The question is at which biaxial strain in the (001) plane the volume per atom of WMo3N2 (Cm) reaches 12.070 Å³, within 0.020 Å³. We answer it with r2SCAN calculations in VASP. For this question, the choice is limited to -4.5, -3, -1.5 and 0 %, since those are the only settings at which runs are possible.

A first calculation at −4.5 % returns 11.679 Å³. The current value is too low, and stretching a crystal usually gives it more volume. This points to −3 % as the next setting. The run gives 11.847 Å³. A linear estimate from the last two runs puts the target near −1.0 %. We run at −1.5 %, the closest available setting, and get 11.901 Å³. The direction was right, but the step was too short. The next run, further on at 0 %, gives 12.065 Å³. That result is close enough to the target, and the search ends.